**Finding the thickness of a hydrogen-capped film with (111) faces that gives Si (diamond) a chosen minimum direct gap**

Task: find the thickness of a hydrogen-capped film with (111) faces at which Si (diamond) has a minimum direct gap of 2.55 eV, give or take 0.02 eV. Each run uses HSE06 in VASP. The geometries come from an earlier relaxation with PBE. Bear in mind that the runs are limited to 6.3, 9.5, 12.6 and 15.8 Å.

We start at 6.3 Å. The result is 2.76 eV. The first setting was the outermost one available. Its value was too high. So the remaining choices all lie on one side. We try 12.6 Å next and obtain 2.44 eV. Since the target falls between the values at 6.3 Å and 12.6 Å, we pick 9.5 Å next. It yields 2.54 eV. That lies within the tolerance. The search is complete after three runs.

All of these runs are collected in the following table. They appear in the order they were carried out.

\begin{tabular}{lr}
\hline
thickness (Å) & minimum direct gap (eV) \\
\hline
6.3 & 2.76 \\
12.6 & 2.44 \\
9.5 & 2.54 \\
\hline
\end{tabular}